Which pressure gives SrBi2O6 (P-31m) a minimum direct gap of 2.204 eV, within 0.010 eV? Each run is an r2SCAN calculation in the unnamed code. Only the settings 0, 3, 6, 9 and 12 GPa are open for runs.

At 0 GPa the calculation gives 2.015 eV. First run at an extreme setting: the value is too low. All remaining settings lie on one side of it. Next is 3 GPa, with a result of 2.094 eV. From a linear estimate, the target lies at about 7.2 GPa. Running the nearest setting, 6 GPa: 2.156 eV. On a straight line through the last two runs, the target falls at about 8.3 GPa. The run at 9 GPa, closest to that, gives 2.204 eV. This meets the target within the tolerance, and no further runs are needed.

All runs described above are listed below in the order in which they were made.

| pressure (GPa) | minimum direct gap (eV) |
|---|---|
| 0 | 2.015 |
| 3 | 2.094 |
| 6 | 2.156 |
| 9 | 2.204 |